Here is our question. Which of 11 films with (110) faces that contain oxygen has an electron affinity of 1.15 eV, within 0.20 eV? We calculate the electron affinity for one candidate at a time, using PBE in Quantum ESPRESSO.

We already know the band gap for every candidate from earlier calculations. Here they are.

| candidate | crystal structure | film | band gap (eV) |
|---|---|---|---|
| LiBO2(110) | I-42d | 7.4 Å | 5.4 |
| NbCrO4(110) | I4_1md | 9.4 Å | 0.8 |
| MgZnO2(110) | P4/mmm | 4.3 Å | 1.2 |
| MgO(110) | rock salt | 18.0 Å | 2.1 |
| TaAlO4(110) | C2/m | 10.9 Å | 3.8 |
| VCrO4(110) | Cmcm | 13.9 Å | 0.3 |
| Li2O(110) | antifluorite | 14.7 Å | 3.4 |
| NbBO4(110) | I4_1/amd | 4.4 Å | 2.5 |
| Mg2SO(110) | P4/mmm | 14.6 Å | 3.1 |
| YNbO4(110) | C2/c | 4.8 Å | 3.8 |
| Zn3SO2(110) | Cmc2_1 | 10.4 Å | 1.7 |

We can use earlier results for films with (110) faces that contain oxygen. In these, a larger band gap usually comes with a smaller electron affinity. So the band gap helps us choose. The search starts at NbBO4(110). There the electron affinity is 5.36 eV. This result is too high. So we pick a crystal with a larger band gap. We choose LiBO2(110), whose band gap is 5.4 eV. It gives 1.05 eV. This is the crystal we were looking for. The search stops here.